To settle which strain along [001] under uniaxial stress yields a uniaxial stress of 7.6 GPa for TiIrO4 (Cmmm), within 0.8 GPa, a series of PBEsol calculations was run in Quantum ESPRESSO. Because runs can only be performed at -2, -1, +1 and +2 %, the question comes down to choosing among these settings.

A first calculation at +1 % yields 4.0 GPa.
So far the result is too low. Physics offers a guide here: more stretching needs more tensile stress. Following that hint, the next run uses +2 % and yields 8.0 GPa.
That falls inside the tolerance, which brings the search to a close.